### MgCuSn (half-Heusler) and the share of Cu replaced by Au needed for a target lattice parameter a

At which share of Cu replaced by Au does the lattice parameter a of MgCuSn (half-Heusler) reach 6.45 Å, within 0.01 Å? Calculations with PBE in VASP answer this. Only the settings 0, 25, 50, 75 and 100 % are available for calculation.

The search opens at 0 % with a result of 6.25 Å. The search starts at an extreme setting, and the value there is too low. That leaves only one direction to go. Setting 25 % comes next and yields 6.32 Å.

Fitting a straight line to the last two runs, we expect the target at about 71 %. The run at 75 %, the nearest setting, returns 6.45 Å. That meets the target of 6.45 Å within the tolerance, so no further runs are needed.